We want to find the share of Te replaced by Se at which HgCdTe2 (P3m1) has a lattice parameter c of 7.457 Å, give or take 0.020 Å. To get there, we run Stillinger-Weber in LAMMPS 22 Jul 2025. We can only run it at 0, 12.5, 50, 75 and 100 %, so those are the settings to pick from.

The first run, at 75 %, gives 7.121 Å. The value is below the target, but one run doesn't tell us which way to move. At 50 % we get 7.237 Å. The linear estimate from the last two runs puts the target at about 3 %. At 0 %, the nearest option, we get 7.469 Å. This is close enough to 7.457 Å, within the tolerance, so the search is done after three runs.